At what biaxial strain in the (10-10) plane does the density of Ti2GeC (P6_3/mmc) come to 5.718 g/cm³, within 0.006 g/cm³? I answered this with PBEsol calculations in the unnamed code. For this part of the report, the only settings that could be modelled were 0, +0.5, +1 and +1.5 %.

I started at 0 %, which gives 5.761 g/cm³.
It is known that stretching a crystal usually lowers its density. As the result up to this point was too high, this pointed towards +0.5 %, which gave 5.722 g/cm³.
The result is within the tolerance of the target, so the search finished after two runs.